# A search over biaxial strain in the (0001) plane for a chosen band gap of Ga2In2Se3S (R3m)

This search concerned the biaxial strain in the (0001) plane needed for Ga2In2Se3S (R3m) to reach a band gap of 0.274 eV, within 0.030 eV. The band gap was calculated with PBE+D3(BJ), using VASP. Only the settings -1.6, -0.8, 0, +0.8 and +1.6 % were available for the runs.

Starting at -1.6 %, the first result was 0.691 eV. At the outermost setting the value was too high. This left the settings on one side only, and of these 0 % was taken next. It gave 0.392 eV. A straight line through the last two runs reached the target at about +0.63 %. The nearest available setting was +0.8 %, which gave 0.260 eV. The run at +0.8 % gave 0.260 eV, which met the target of 0.274 eV after three runs in all.